This search uses r2SCAN in GPAW to calculate the mean nearest-neighbour distance of 10 crystals that contain arsenic, one at a time, until one comes to 2.475 Å within 0.007 Å. Each candidate's mean atomic mass is already available. Here they are.

| candidate | mean atomic mass (u) |
|---|---|
| AlGa3BiAs3 (Amm2) | 83.7 |
| In8AsP7 (Cm) | 75.6 |
| Ge3As4 (P6_3) | 73.9 |
| Ga3AsP2 (P3m1) | 57.7 |
| CaBe2As2 (P-3m1) | 41.6 |
| Ga3AuAs2Se2 (P-4m2) | 89.2 |
| Al3SbAs2 (P3m1) | 58.8 |
| Al6SbAs4P (C222) | 51.2 |
| Ca3AsPO8 (R3m) | 27.2 |
| AlGaIn4As6 (Cm) | 83.8 |

Previous results for crystals that contain arsenic point to a simple pattern. Where the mean atomic mass is higher, the mean nearest-neighbour distance is mostly larger as well, and the search follows that. First up is In8AsP7, which gives 2.558 Å. Too high, so the next pick has a lower mean atomic mass. That is Ge3As4, at 73.9 u, and it comes out at 2.477 Å. This crystal meets the target, so the search is done.